The question for this part of the work was at what biaxial strain in the (0001) plane the maximum zone-centre phonon frequency without LO shift of CdHgSeS (R3m) comes to 255.0 cm⁻¹, within 0.7 cm⁻¹. We answered it with PET-MAD-S 1.6 calculations in UPET. Our runs are restricted to -3, -2, -1 and 0 %, which means any answer must come from among these points.

We began at 0 % and obtained 253.6 cm⁻¹. After the first run, made at an extreme of the range, came out too low, the direction of the search was fixed, and the following run at -2 % produced 261.1 cm⁻¹. The results at -2 % and 0 % lie on either side of the target, so we continued at -1 %, between them, obtaining 255.5 cm⁻¹. Since this is within the tolerance, the search was complete. By interpolation between the runs, exactly 255.0 cm⁻¹ corresponds to a setting of about -0.74 %.